The minimum direct gap of Ba2InSbSe5 (Cmc2_1) as a function of biaxial strain in the (001) plane: locating a target value

Aim of this experiment: find the biaxial strain in the (001) plane that brings the minimum direct gap of Ba2InSbSe5 (Cmc2_1) to 1.310 eV (tolerance 0.020 eV). Method: LDA, as implemented in GPAW. For this question, only the settings -3, -1.5, 0, +1.5 and +3 % are open to us in the runs.

The starting point is 0 %, with a result of 1.129 eV.
The result lies below the target. Since one run gives no direction, we probe at -1.5 % and get 1.210 eV.
From a linear estimate through the two most recent runs, the target should lie at about -3.4 %. The next run is at -3 %, the nearest available setting, and gives 1.297 eV.
With this, the target of 1.310 eV is met within the tolerance, and the search stops.